We searched among 11 crystals that contain arsenic for one with a transverse speed of sound of 2.71 km/s, within 0.06 km/s, calculating the transverse speed of sound of one candidate at a time with MACE-MPA-0 in MACE.

The table below listed the candidates with their mean atomic mass, which was known before the search began.

| candidate | structure | mean atomic mass (u) |
|---|---|---|
| Ga2AsP | R-3m | 61 |
| ScAlAsN | P3m1 | 40 |
| SrNbAsO6 | P312 | 39 |
| La3Au3As4 | I-43d | 131 |
| Al3AsP2 | Cc | 36 |
| Cd4As2Se | P-6m2 | 97 |
| Al4GaSb2As3 | I-4m2 | 65 |
| B8Sb4As3P | I-4m2 | 52 |
| Ga3B2SbAs3N3 | P31m | 52 |
| Sr2Pd4SbAs2P | P4mm | 90 |
| Ga5As4P | I-4m2 | 68 |

For crystals that contain arsenic, earlier results indicated that a higher mean atomic mass mostly went with a lower transverse speed of sound. We used this to choose among the candidates.

We began with La3Au3As4 and obtained 1.65 km/s.

The value lay below the target, so the search moved to a lower mean atomic mass. For Sr2Pd4SbAs2P, with 90 u, the calculation gave 1.89 km/s.

Since the value was below the target, the search moved to a lower mean atomic mass with B8Sb4As3P, at 52 u, which gave 3.14 km/s.

From the last two results, a linear estimate gave a mean atomic mass of about 65 u. Of those not yet calculated, Al4GaSb2As3 was nearest at 65 u. It gave 2.64 km/s.

According to a straight line through the two latest points, the target corresponded to a mean atomic mass near 63 u. We chose Ga2AsP, whose mean atomic mass of 61 u came closest, and obtained 2.68 km/s.

This crystal met the target within the tolerance, and the search ended after five runs.